The question here is the biaxial strain in the (110) plane at which the volume per atom of SiGe7 (P-43m) comes to 22.908 Å³, within 0.060 Å³. It is answered by calculations with MACE-MPA-0 in MACE. Calculations can be done at -2, -1, 0, +1 and +2 % and at no other setting.

The first value, obtained at +2 %, is 23.542 Å³. It is known that stretching a crystal usually gives it more volume. With the current value too high, the search continues at 0 %, which yields 22.884 Å³. With this value the target of 22.908 Å³ is met, and no further run is needed. An interpolation between runs puts the exact value of 22.908 Å³ at about +0.07 %.